For PbTiO3 (cubic perovskite), the pressure that gives a lattice parameter a of 3.914 Å within 0.003 Å is determined with PBE, using VASP. Runs are restricted to 0, 2.5, 5 and 7.5 GPa.

The initial calculation is performed at 0 GPa and yields 3.969 Å. The value obtained so far is too high. Since pressure usually shortens the lattice parameters, 5 GPa was run next, and 3.933 Å was obtained.

A straight line through the last two runs reaches the target at about 7.6 GPa. The nearest available setting, 7.5 GPa, gives 3.916 Å. The result is close enough to 3.914 Å, so the search is ended. In total, three runs were made.